We want to find the biaxial strain in its plane that brings the minimum direct gap of MoSe2 (single layer) to 1.15 eV, with a tolerance of 0.01 eV, using GFN1-xTB calculations in tblite. In this exercise the calculations can be carried out only at the settings 0, +0.75, +1.5 and +2.25 %, so the answer must be chosen from among these values.

Our first run is made at 0 %, and it gives 1.30 eV.

The value from the first run, made at an extreme setting, is too high. Because no setting lies further out on that side, the search must turn toward the others, and the next run, with +1.5 %, gives 1.15 eV.

This falls within the tolerance, and with it the search ends after two runs in all.